At what share of Sc replaced by Al does the Young's modulus of ScN (rock salt) come to 423.27 GPa, give or take 5.00 GPa? This search answers the question with LDA calculations run in CP2K 2026.2. Runs are available at 0, 25, 50, 75 and 100 % and at no other settings.

The search opens with a run at 50 %, which gives 445.57 GPa.

The result is too high, but a single run says nothing about which way to go. A second run at 25 % gives 422.39 GPa.

With this result inside the tolerance, we stop after two runs.